The aim was to find, among 11 crystals of space group Cm, a crystal whose minimum direct gap is 0.82 eV to within 0.10 eV. Each candidate was calculated separately using PBEsol in VASP. The volume per atom of each candidate is known from earlier calculations and is listed below.

```
candidate     volume per atom (Å³)
YAl2Ga2InSb6                31.581
HgPb4SeS4                   26.100
AlGa4BP6                    18.569
Si9Ge                       20.298
Ta2O5                       12.756
KLaC2O6                     13.363
Ge6TeSe5                    22.678
Al2Ga2SiO8                  10.067
AlIn4P5                     24.291
ZrTi2GeO8                   11.901
Mg6TeSe2S3                  25.287
```

The choice of the next candidate is guided by earlier results for crystals of space group Cm, in which a larger volume per atom mostly coincided with a smaller minimum direct gap.

The calculation for AlIn4P5, the first candidate, gives 0.98 eV.

The value is too high. Moving to a larger volume per atom, the next candidate was Mg6TeSe2S3, with 25.287 Å³, and it gave 1.96 eV.

For Mg6TeSe2S3, the outcome departed from the target instead of approaching it, indicating that the volume per atom is only a rough guide. Since the result is above the target, I chose a crystal with a larger volume per atom, namely YAl2Ga2InSb6 (31.581 Å³), which gave 0.29 eV.

Too low, so HgPb4SeS4 was next, as its volume per atom of 26.100 Å³ is smaller. The result was 0.83 eV.

This crystal is therefore the one that was sought.